The goal is to find the biaxial strain in the (001) plane at which the density for ZrTiSi2 (Pmn2_1) comes to 5.13 g/cm³, within 0.01 g/cm³. I ran PBEsol calculations in GPAW at several settings. Keep in mind that runs are only possible at -0.5, 0, +0.5 and +1 %, so the answer has to be one of those settings.

The first run, at 0 %, gives 5.09 g/cm³.

As the value is too low and stretching a crystal usually lowers its density, the search shifts to -0.5 %. That run gave 5.13 g/cm³. This one is inside the tolerance, which ends the search.